### Screening crystals of space group P4/mmm for a given formation energy

Which of 11 crystals of space group P4/mmm has a formation energy of -2.25 eV/atom, within 0.09 eV/atom? Candidates are calculated one at a time with PBE in VASP 6.6.1.

Known values of mean atomic mass for each candidate are given in the table.

| candidate | mean atomic mass (u) |
|---|---|
| CuAuCl2 | 82.9 |
| NbAu | 144.9 |
| Mn2PdRh | 79.8 |
| BaSr2Ru3O9 | 50.7 |
| NbSnPb2S6 | 81.8 |
| NbAlRu2 | 80.5 |
| Cr3Ga4Pt9 | 136.9 |
| Zn2NiHg | 97.5 |
| TaNbNi6 | 78.3 |
| Lu5Fe15C4 | 73.4 |
| LuScAl2O6 | 37.0 |

For crystals of space group P4/mmm, earlier results indicate that the formation energy is mostly higher when the mean atomic mass is higher. This rule guided the next choice.

For the first candidate, TaNbNi6, the result is -0.18 eV/atom.

The value is above the target, and LuScAl2O6, with a lower mean atomic mass of 37.0 u, is tried next. It gives -3.00 eV/atom.

A straight line through the last two results puts the target at a mean atomic mass of about 48.0 u. Of the crystals left, BaSr2Ru3O9 comes nearest, at 50.7 u, and gives -1.77 eV/atom.

Based on the results and the rule used to guide the search, the crystal sought should have a mean atomic mass between 37.0 u and 50.7 u. None of the remaining candidates falls within these limits, so the search was stopped. The nearest value came from BaSr2Ru3O9 (-1.77 eV/atom).